At which biaxial strain in the (001) plane does the volume per atom of Ba2ZrTiO6 (P4mm) come to 14.24 Å³, within 0.05 Å³? We find out with PBEsol in VASP 6.6.1. The runs exist for -3, -1.5, 0, +1.5 and +3 %, and for no other settings.

Run one uses -1.5 % and yields 13.46 Å³. Here stretching a crystal usually gives it more volume. Our result is too low, so 0 % is the sensible next step. It yields 13.70 Å³.

We draw a straight line through the last two results. It hits the target near +3.4 %. We run at +3 %, the closest setting, and get 14.24 Å³. We are within the tolerance now, and the search stops after three runs.